### Biaxial strain in its plane as a means of setting the band gap of GeSe (single layer)

The aim is to determine the biaxial strain in its plane for which GeSe (single layer) attains a band gap of 0.85 eV, within a tolerance of 0.01 eV. The calculations are carried out in GPAW with PBEsol. Calculations are available only at the following settings: 0, +0.8, +1.6 and +3.2 %.

A first calculation at +1.6 % returns 0.99 eV. Being too high, this value calls for a second run, since the direction cannot be inferred from one point. At +3.2 % the result is 1.12 eV. Linear estimation from the two latest results suggests a setting of about -0.12 %. The nearest one available, 0 %, returns 0.85 eV. The deviation from the target is within the tolerance, and the search stops here.

The following table records every run discussed here, in the sequence of execution.

| strain (%) | band gap (eV) |
|---|---|
| 1.6 | 0.99 |
| 3.2 | 1.12 |
| 0 | 0.85 |